I want to know at what pressure the longitudinal speed of sound of BN (zinc blende) comes to 16.29 km/s, within 0.01 km/s, and I determine this from PBEsol calculations run in Quantum ESPRESSO 7.5. The settings open to me are 0, 2, 4, 6 and 8 GPa. Nothing in between can be run.

My first setting was 0 GPa, which gives 16.04 km/s. I began at one end of the available settings. The value was too low, so the only settings left to try were on one side, and I continued with 4 GPa. It gave 16.17 km/s. From the last two runs, a linear estimate points to about 7.7 GPa, so I chose 8 GPa as the nearest available setting. It gives 16.29 km/s. That meets the target within tolerance. I ended the search after three runs.